Find the biaxial strain in its plane at which MoO2 (single layer) has an ionisation energy of 6.476 eV, within 0.010 eV. The runs use RPBE in GPAW 26.7.0. We may compute the crystal at 0, +1, +2 and +4 % and at no other setting.

We begin at 0 % and obtain 6.578 eV. An end setting was used first and its value is too high. Only one side is left to search, and +1 % comes next, with 6.500 eV. Still short of the target in the right direction, we move further to +4 %. It yields 6.324 eV. The results at +1 % and +4 % bracket the target. The next run is at +2 %, in between, and gives 6.432 eV. The search ends without a match: +1 % and +2 % are neighbouring settings whose results bracket 6.476 eV, yet both miss the tolerance. Closest is +1 % (6.500 eV). Linear interpolation places 6.476 eV at about +1.4 %.